**Selecting by effective hole mass from a set of crystals of space group P3m1**

Problem: among 9 crystals of space group P3m1, find one with an effective hole mass within 0.02 mₑ of 0.15 mₑ. Method: LDA, in CP2K 2026.2, calculating one candidate after another. For each candidate, the minimum direct gap is available from earlier calculations, as listed here.

```
candidate,minimum direct gap (eV)
Ga8Se7S,0.7
Zn3Cd3SeS5,1.0
ZnHgS2,0.3
Cd6SeS5,0.6
GaB2PN2,1.4
ScSbTe3,0.9
Zn5HgS6,0.9
Al4Sb3As,0.4
MgZn3O4,1.1
```

Among crystals of space group P3m1, a larger minimum direct gap mostly goes with a larger effective hole mass, according to earlier results. This helps us choose the next candidate.

A calculation for Al4Sb3As comes first and yields 0.23 mₑ. Too high. We therefore choose ZnHgS2, whose minimum direct gap is smaller (0.3 eV), and find 0.14 mₑ. This crystal meets the requirement, and we stop here after two runs.